At what biaxial strain in the (001) plane does the in-plane stress of AuSn2Sb2 (Aea2) reach 1.195 GPa, to within 0.200 GPa? This is answered with a series of PBEsol calculations in the unnamed plane-wave code. No intermediate settings are available, as runs are limited to -2, -1, +1 and +2 %.

A first calculation at +1 % returns 0.742 GPa.

At this point the result is too low. It is known that more stretching needs more tensile stress, so the search moves to +2 %, obtaining 1.574 GPa.

Neither +1 % nor +2 % gives a result within the tolerance, although the target of 1.195 GPa lies between their values and no setting exists between them. The best available is +2 % with 1.574 GPa. By straight-line interpolation, the target would be reached at about +1.5 %.